## Locating the biaxial strain in the plane normal to [001] at which MgSe (rock salt) reaches a set band gap

For MgSe (rock salt), we look for the biaxial strain in the plane normal to [001] at which the band gap equals 1.56 eV to within 0.02 eV. Each run uses PBE in the unnamed code. The available runs cover 0, +1.48, +2.61 and +4.98 % and no other settings.

Starting from 0 %, the calculation returns 1.77 eV. Run one was made at the edge of the available settings. Its value was too high, which leaves settings on one side only. Setting +1.48 % comes next and gives 1.64 eV. The straight line through the last two results meets the target at roughly +2.4 %. Running at the nearest setting, +2.61 %, gives 1.55 eV. The result is close enough to 1.56 eV, and no further runs are needed.